**Searching among crystals that contain antimony for a target elastic constant C12**

Among 11 crystals that contain antimony, one is sought with an elastic constant C12 of 47.8 GPa, within 5.0 GPa. Since each elastic constant C12 must be calculated with PBEsol in Quantum ESPRESSO, the candidates are taken one by one.

The table below lists the mean nearest-neighbour distance of every candidate, taken from earlier calculations.

| candidate | mean nearest-neighbour distance (Å) |
|---|---|
| MnNi2Sb (Heusler) | 2.5845 |
| LiBeSb (P4/nmm) | 2.6279 |
| GeSb2O6 (P-31m) | 2.0516 |
| LiSbSe2 (R-3m) | 2.7966 |
| Al2GaSbP2 (P3m1) | 2.4049 |
| Sr3SbCl3 (Pm-3m) | 3.1044 |
| BaTaSbO6 (P312) | 2.0775 |
| NaLi2LaSb2 (P-3m1) | 2.9036 |
| GaHgSbSe (R3m) | 2.5550 |
| Al3SbAs2 (P3m1) | 2.4911 |
| NaMgSb (P4/nmm) | 2.9761 |

For crystals that contain antimony, earlier results indicate that a larger mean nearest-neighbour distance mostly goes with a lower elastic constant C12, and the choice of candidates is guided by this.

The calculation for LiSbSe2, the first candidate, yields 26.9 GPa. This is too low, so a crystal with a smaller mean nearest-neighbour distance is chosen next: LiBeSb, with a mean nearest-neighbour distance of 2.6279 Å. It gives 7.5 GPa. Against expectation, the result for LiBeSb is further from the target than before. Other factors besides the mean nearest-neighbour distance must play a role. We continue. Since the value lies below the target, Al3SbAs2 follows, with its smaller mean nearest-neighbour distance of 2.4911 Å. It yields 40.1 GPa. A straight line through the last two results puts the target at a mean nearest-neighbour distance of about 2.4588 Å. Of the remaining candidates, Al2GaSbP2 comes nearest (2.4049 Å), and it gives 46.1 GPa. This agrees with the target of 47.8 GPa within the tolerance, which identifies the crystal sought after four runs.